Exercise: setting the band gap of HfSe2 (CdI2 type) by changing the number of layers

Here the task is to tune the number of layers until the band gap of HfSe2 (CdI2 type) is 1.35 eV, within 0.01 eV. The runs are done with HSE06@PBE in GPAW. All calculations start from structures relaxed beforehand with r2SCAN+D3(BJ). The available runs cover 1, 2, 3 and 4 layers, and no other settings.

Our first run is at 3 layers. The result is 1.31 eV. That is too low. One run does not show which way to go, so the second run is at 1 layer. It gives 1.44 eV.

The target lies between the results at 1 layer and 3 layers, so the next run is at 2 layers, between the two. It gives 1.35 eV. This lies within the tolerance of the target, so no further runs are needed.